# Finding the pressure at which LiAlO2 (R-3m) has the wanted lattice parameter a

Using PBEsol in Quantum ESPRESSO, we search for the pressure that brings the lattice parameter a of LiAlO2 (R-3m) to 2.8028 Å, accepting any result within 0.0010 Å. The available settings are 0, 1.5, 3 and 4.5 GPa, and any answer must come from this list.

At 0 GPa, the starting point, the result is 2.8054 Å. Our current value was too high. Physics helps here: pressure usually shortens the lattice parameters. That fixes the side of the next setting, 3 GPa, and the run there gave 2.7910 Å. The target is now bracketed by 0 GPa and 3 GPa. A run at 1.5 GPa, in between, gives 2.7981 Å. Settings 0 GPa and 1.5 GPa sit next to each other and their results enclose the target of 2.8028 Å. Neither is close enough to count. The nearer one is 0 GPa, which gave 2.8054 Å. Drawing a straight line between the two results, the target would be met at roughly 0.5 GPa.

Here is the full list of runs described in this section, in the order in which they were carried out.

| pressure (GPa) | a (Å) |
|---|---|
| 0 | 2.8054 |
| 3 | 2.7910 |
| 1.5 | 2.7981 |